This search looks for the biaxial strain in the (0001) plane at which the strain normal to the plane of In2Ni3PBr (R3m) hits -0.735 % to within 0.100 %, using PBEsol as implemented in VASP. Only -2, -1, +1 and +2 % are available as settings for a run.

We start at -1 % and get 0.749 %. Our last value was too high, and since a crystal that is stretched in a plane usually gets thinner across it, we know where to look next. The run at +2 % gives -1.383 %.

Fitting a straight line to the last two runs gives an estimate of about +1.1 %. We take +1 %, as close as we can get, and obtain -0.707 %. This is close enough to the target of -0.735 %, and the search stops after three runs.